# Choosing the share of Ga replaced by Al for a target density in GaSb (zinc blende)

For GaSb (zinc blende), we search for the share of Ga replaced by Al that gives a density of 4.099 g/cm³, with a tolerance of 0.060 g/cm³. The calculations use PET-OMat-S in UPET 0.3.1. The available settings are 0, 25, 50, 75 and 100 %. Nothing in between can be computed.

The first run, at 50 %, gives 4.685 g/cm³.

Too high so far. To see which way the value moves, we try 0 % and get 5.297 g/cm³.

A linear estimate from the last two runs points to about 98 %. We take 100 %, the closest available setting, and get 4.085 g/cm³.

This is within the tolerance of the target, so the search stops here.